The goal is to find, among 11 crystals of space group Pmm2 that contain silver, one with a maximum zone-centre phonon frequency without LO shift of 244.35 cm⁻¹ to within 3.00 cm⁻¹. We compute the maximum zone-centre phonon frequency without LO shift candidate by candidate, using PET-OMat-S in UPET. We can write down the volume per atom for each candidate, since earlier calculations already give it:

```
candidate    volume per atom (Å³)
CuAg5Sn2                    18.69
InAg6Sn                     19.76
Zr3Cd2Ag3                   20.67
In2Cu3Ag3                   16.68
AgIrWMo                     15.61
AlCu4Ag3                    14.44
In3Cu2Ag2Sn                 20.29
Zr3Ag3Au2                   19.41
CoCuAgSn                    15.41
Ag2Pt2WMo3                  15.85
Cu3Ag3Bi2                   19.03
```

Because earlier results for crystals of space group Pmm2 that contain silver show a larger volume per atom mostly paired with a lower maximum zone-centre phonon frequency without LO shift, the volume per atom guides which candidate to try.

We start with InAg6Sn, whose maximum zone-centre phonon frequency without LO shift comes out as 168.44 cm⁻¹. This undershoots. The search turns to AlCu4Ag3, whose volume per atom is smaller at 14.44 Å³. The result is 242.87 cm⁻¹. Finally, AlCu4Ag3 comes out at 242.87 cm⁻¹, close enough to 244.35 cm⁻¹, and we stop after two runs.